## Target band gap for ScAlTeC (R3m): search over thickness of a film with (11-20) faces

The aim is to find the thickness of a film with (11-20) faces at which ScAlTeC (R3m) has a band gap of 1.436 eV, to within 0.050 eV. Calculations use PBEsol in VASP. The setting can take the values 3.8, 7.6, 11.4 and 15.2 Å, and runs at intermediate settings are not possible.

The search begins at 11.4 Å, which gives 0.545 eV.
This is too low, and one run does not show which way to go. A second run at 3.8 Å gives 1.423 eV.
With this, the target is met and the search is complete.